## Setting the mean nearest-neighbour distance of Ta2AsP (Imm2) through the strain along [100] under uniaxial stress

For Ta2AsP (Imm2), the strain along [100] under uniaxial stress is sought at which the mean nearest-neighbour distance comes to 2.5508 Å within 0.0007 Å. The runs use PET-MAD-S 1.6 in UPET 0.3.1. Calculations are available only at the following settings: 0, +0.75, +1.5 and +2.25 %.

At 0 %, the first run yields 2.5461 Å.

The value so far is too low. Since stretching a crystal usually moves its atoms apart, the next run uses +0.75 %, which gives 2.5508 Å. The value falls inside the tolerance around the target, 2.5508 Å, and the search ends.